## Finding the biaxial strain in the (100) plane for a set minimum direct gap in Pb3O4 (Pbam)

The task is to find the biaxial strain in the (100) plane that brings the minimum direct gap of Pb3O4 (Pbam) to 1.97 eV, within 0.01 eV. Each run uses r2SCAN in the unnamed code. Only the settings -1.5, -0.75, 0, +0.75 and +1.5 % are available for this search.

The initial setting is -0.75 %, and the result is 1.94 eV. The result lies below the target. A second run at -1.5 % shows the direction and gives 1.96 eV. This meets the target of 1.97 eV within the tolerance, so no further run follows.